A crystal with a volume per atom of 13.23 Å³, to within 0.70 Å³, is to be found among 10 crystals of three elements. Each candidate is calculated in turn with LDA in CP2K 2026.2.

The candidates are listed below together with their known mean atomic mass.

```
candidate  structure  mean atomic mass (u)
Sn2Sb2Te5        R3m                   124
Cd3PbS4        Pm-3m                    84
Al3Ga2P5       I-4m2                    38
GaInN2         P-4m2                    53
CaAgP          P-62m                    60
SiGe8C7         P3m1                    43
MnZnS2           R3m                    46
Ca3GeO         Pm-3m                    42
Cd3SnBr8       P-6m2                    91
CoNi3Si4          R3                    43
```

In the earlier results for crystals of three elements, the volume per atom was mostly larger for crystals whose mean atomic mass is higher. This trend guided the order in which candidates were examined. The first candidate is Cd3PbS4, and its volume per atom comes out as 20.71 Å³. A crystal with a lower mean atomic mass is required, as the last value is too high. GaInN2, whose mean atomic mass is 53 u, yields 13.14 Å³. The target 13.23 Å³ is thereby met, so this crystal was taken as the one looked for.